We look for the strain along [001] under uniaxial stress that brings the density of TiN (rock salt) to 5.44 g/cm³, to within 0.01 g/cm³, calculating with PBEsol in the unnamed code. Calculations were possible only at 0, +1.2, +2.4 and +3.6 %.

The first run, at 0 %, gives 5.53 g/cm³.
The value so far is too high. Since stretching a crystal usually lowers its density, the next setting should lie on the side that corrects this, so we try +1.2 %, which gives 5.49 g/cm³.
A linear estimate from the last two runs puts the target near +2.7 %, so we run at +2.4 %, the closest setting available, and get 5.44 g/cm³.
The result is within the tolerance, so the search is complete after three runs in total.